Among 12 crystals of space group Imm2 that contain arsenic, we searched for one with a bulk modulus of 60 GPa, within 5 GPa, calculating the bulk modulus with SevenNet-l3i5 in SevenNet for one candidate at a time. Prior calculations supplied the formation energy for the candidates, which is tabulated as follows.

| candidate | formation energy (eV/atom) |
|---|---|
| Ga2In3As5 | −0.271 |
| Ga4InAs5 | −0.321 |
| TaNbAsP | −0.798 |
| Ga5AsP4 | −0.404 |
| In8Sb6AsP | −0.133 |
| In3As2P | −0.241 |
| Al2Ga2InAs5 | −0.380 |
| Nb2AsP | −0.849 |
| Al3As2P | −0.554 |
| AlIn2SbAs2 | −0.234 |
| TaNb5As2P4 | −0.874 |
| Al2Ga3As2P3 | −0.467 |

Among crystals of space group Imm2 that contain arsenic, a higher formation energy had mostly gone with a lower bulk modulus in earlier results, and this was used to select the next candidate. We began with AlIn2SbAs2, which gave 50 GPa. To raise the result, we selected Ga2In3As5, whose formation energy of −0.271 eV/atom was lower, and obtained 52 GPa. Since the value fell short of the target, the next candidate was chosen with a lower formation energy. The calculation for Ga4InAs5 (−0.321 eV/atom) yielded 57 GPa. This value fell within the tolerance, so the crystal was accepted and the search was concluded.